The target is a minimum direct gap of 1.5 eV, within 0.3 eV, among 15 crystals that contain nitrogen. The minimum direct gap is obtained for one candidate at a time from SCAN calculations in GPAW. Prior to these calculations, all structures were relaxed with PBEsol.

The mean atomic mass of each candidate is already known and is listed below.

```
candidate          mean atomic mass (u)
AlGaB2N4 (Cm)                        22
BN (zinc blende)                     12
AlN (rock salt)                      20
YInN2 (P3m1)                         58
Al2GaN3 (P-3m1)                      28
NaCNO (R3m)                          16
YGaN2 (P3m1)                         47
YAlN2 (P3m1)                         36
AlN (wurtzite)                       20
AlIn2N3 (P3m1)                       50
Li3BN2 (I4_1/amd)                    10
LiSi2N3 (Cmc2_1)                     18
AlBPN (R3m)                          21
InAlN2 (P3m1)                        42
BN (wurtzite)                        12
```

For crystals that contain nitrogen, earlier results indicate that the minimum direct gap is mostly smaller where the mean atomic mass is higher. The choice of the next candidate follows this.

Starting with BN (wurtzite), the calculation gives a minimum direct gap of 9.0 eV.

With the value too high, AlIn2N3 is chosen next for its higher mean atomic mass of 50 u. Its result is 0.6 eV.

A straight line through the last two results puts the target at a mean atomic mass of about 46 u. Of those left, YGaN2 comes nearest (47 u), and it gives 1.5 eV.

The result matches the target of 1.5 eV, so this is the crystal that was looked for.